Our task is to find, among 8 crystals with the rock-salt structure, a crystal with a minimum direct gap of 4.32 eV, within 0.10 eV. Each candidate is calculated in turn with G0W0@PBE, using VASP. The geometries entering these calculations come from a prior relaxation with r2SCAN. The table below lists the mean atomic mass of every candidate, which is known in advance.

| candidate | mean atomic mass (u) |
|---|---|
| LiBr | 43.4 |
| MgSe | 51.6 |
| SrO | 51.8 |
| MgO | 20.2 |
| MgS | 28.2 |
| PbS | 119.6 |
| SrSe | 83.3 |
| NaBr | 51.4 |

Since earlier results for crystals with the rock-salt structure mostly pair a higher mean atomic mass with a smaller minimum direct gap, we can use the mean atomic mass to steer the search among these candidates.

The first candidate is MgSe, and the calculation gives a minimum direct gap of 3.78 eV.

As the last result is too low, we pick LiBr, whose mean atomic mass of 43.4 u is lower, and find 7.27 eV.

If we draw a straight line through the last two results, the target falls at a mean atomic mass of roughly 50.3 u. The closest remaining candidate is NaBr, at 51.4 u, which yields 6.75 eV.

At this point the search can go no further. The rule we have followed, together with what the calculations have shown, puts the mean atomic mass of the wanted crystal somewhere between 51.4 u and 51.6 u, yet none of the remaining candidates lies there. Of everything computed in the three runs, the value for MgSe came closest, at 3.78 eV.